# Finding the right pressure for a chosen lattice parameter a in YZn (CsCl type)

Calculations with PET-OMat-S, run in UPET 0.3.1, are used to find the pressure that brings the lattice parameter a of YZn (CsCl type) to 3.5035 Å, allowing 0.0050 Å either way. Any answer has to come from a short list, since runs are available at 0, 2, 4 and 6 GPa and nowhere in between.

Starting at 0 GPa, we obtain 3.5790 Å. So far the value is too high. Since pressure usually shortens the lattice parameters, the next setting to try is 2 GPa, which gives 3.5387 Å. If the last two results are joined by a straight line, the target lies at about 3.7 GPa. The nearest setting available, 4 GPa, gives 3.5039 Å. This falls within the tolerance of the target, and the search ends after three runs.